For TiCo2NiSi2 (Pmc2_1), we search for the strain along [100] under uniaxial stress at which the volume per atom equals 11.408 Å³ within 0.005 Å³. All runs use PBEsol in VASP 6.6.1. Runs are possible at -3, -1.5, 0, +1.5 and +3 %, and at no other setting.

We begin with 0 %. The result is 11.430 Å³. We know that stretching a crystal usually gives it more volume. With the current value too high, this points to -1.5 %, which yields 11.408 Å³. This matches the target 11.408 Å³ within the tolerance, so no further run is needed. The search uses two runs.